Which biaxial strain in the (11-20) plane gives AlIn2P3 (P3m1) the band gap we want?

The goal is to find the biaxial strain in the (11-20) plane that brings the band gap of AlIn2P3 (P3m1) to 1.865 eV, with a tolerance of 0.020 eV. Each run is a GLLB-SC calculation in GPAW 26.7.0. All calculations start from structures relaxed beforehand with PBE. The available runs cover -1, 0, +1 and +2 %, and no other settings.

At 0 %, the first calculation gives 2.072 eV. The result is too high, but a single run cannot tell us which way to move. A second run at +2 % gives 1.641 eV.

A linear estimate based on the last two runs points to about +1.0 %. We take the nearest available setting, +1 %, which gives 1.862 eV. The result is within the tolerance, and the search is finished after three runs.